### Finding a crystal with a given density among crystals of space group I4/mmm

In this example we search among 14 crystals of space group I4/mmm. The goal is a density of 3.49 g/cm³, within 0.50 g/cm³. We run LDA calculations in VASP 6.6.1, one candidate after another.

We already know the mean atomic mass of each candidate. They are shown in the table below.

| candidate | mean atomic mass (u) |
|---|---|
| Ba2TiO4 | 55.22 |
| In8CoCuPd2 | 104.49 |
| Bi2SO2 | 96.40 |
| Ba2ScGaO4F2 | 49.13 |
| Nb2Se5 | 82.95 |
| Al4CuMo | 44.57 |
| TaW2Mo2 | 148.11 |
| VSi2 | 35.70 |
| LaRh2Ge2 | 98.00 |
| Li3ICl2 | 36.44 |
| CuPb2H6 | 53.78 |
| Cr2Al | 43.66 |
| Mn4Fe3Pt | 72.80 |
| LiAu8 | 175.86 |

We can use earlier results for crystals of space group I4/mmm. In these, a higher mean atomic mass usually comes with a higher density. So the mean atomic mass helps us choose.

The first candidate is Al4CuMo. Its density comes out as 4.35 g/cm³.

The result is above what we want. We turn to Li3ICl2, which has a lower mean atomic mass of 36.44 u. Its calculation gives 3.18 g/cm³.

This crystal is the one we wanted. The search ends after two runs.